### Locating the biaxial strain in the (001) plane at which LuYTa2O8 (C2) reaches a target strain normal to the plane

For LuYTa2O8 (C2), we vary the biaxial strain in the (001) plane until the strain normal to the plane matches 2.31 % within 0.20 %. All runs use MACE-MPA-0 in MACE 0.3.16. The available settings are limited to -2.4, -1.2, +1.2 and +2.4 %.

We start at -1.2 % and obtain 1.14 %.

So far the result is too low. From physics, a crystal that is stretched in a plane usually gets thinner across it. This points to -2.4 %, and the run gives 2.37 %.

This value is within the tolerance, which ends the search.